# A search among sheets that contain sulfur for a given density of states near the Fermi level

Among 8 sheets that contain sulfur, a crystal is sought whose density of states near the Fermi level lies within 0.020 states/eV per atom of 0.324 states/eV per atom. The density of states near the Fermi level is obtained candidate by candidate from r2SCAN+SOC calculations in the unnamed code. The candidates and their mean nearest-neighbour distances, as known from earlier calculations, are summarised below.

```
candidate  mean nearest-neighbour distance (Å)
WSn3SeS7                                2.4859
NbSeS                                   2.5201
TaSeS                                   2.5131
TaS2                                    2.4699
MgSiS3                                  2.3572
NbSnS4                                  2.5103
ReSeS                                   2.4248
NbMoS4                                  2.4255
```

Among sheets that contain sulfur, earlier results indicate that a larger mean nearest-neighbour distance mostly goes with a higher density of states near the Fermi level. The selection of candidates is guided accordingly.

The search started from NbSnS4, for which the calculated density of states near the Fermi level is 0.392 states/eV per atom. As the value is too high, the search moved to a smaller mean nearest-neighbour distance, taking WSn3SeS7 (2.4859 Å). The outcome was 0.332 states/eV per atom. As this agrees with the target of 0.324 states/eV per atom, the crystal in question is the one sought, found after two runs.